A search is made among 12 crystals of space group R3 that contain germanium for a density of 6.688 g/cm³, within 0.200 g/cm³. One candidate at a time is calculated, with r2SCAN in VASP 6.6.1. Known in advance for all candidates is the mean atomic mass, given in the following table.

| candidate | mean atomic mass (u) |
|---|---|
| Cd2Ge2N3Cl3 | 51.8 |
| Si5Ge7 | 54.1 |
| Mg2HfGeO6 | 39.6 |
| Ru4SiGe3 | 81.3 |
| Ni3RuSi3Ge | 54.3 |
| InAu4Ge | 162.6 |
| Cd2Ge2I3N3 | 79.3 |
| Ni3IrSi3Ge | 65.6 |
| Co3IrSi3Ge | 65.7 |
| ZnCdSiGeO6 | 37.4 |
| Co3NiSi3Ge | 49.0 |
| Zn2Ge2N3Cl3 | 42.4 |

Earlier results for crystals of space group R3 that contain germanium show that those with a higher mean atomic mass mostly have a higher density. This was used to guide the choice.

The first candidate is Si5Ge7, with a density of 4.166 g/cm³. Below target, so the next candidate has a higher mean atomic mass: Ru4SiGe3 at 81.3 u, giving 9.635 g/cm³. A linear estimate from the last two results places the target near a mean atomic mass of 66.6 u. The closest remaining candidate, Co3IrSi3Ge at 65.7 u, gives 9.368 g/cm³. Too high. Next comes Ni3RuSi3Ge, whose mean atomic mass is lower (54.3 u). Result: 7.572 g/cm³. The search is closed with no result. The results and the guiding rule place the mean atomic mass of the wanted crystal between 54.1 u and 54.3 u. None of the candidates not yet tried has a mean atomic mass in that range. The closest was Ni3RuSi3Ge, with 7.572 g/cm³.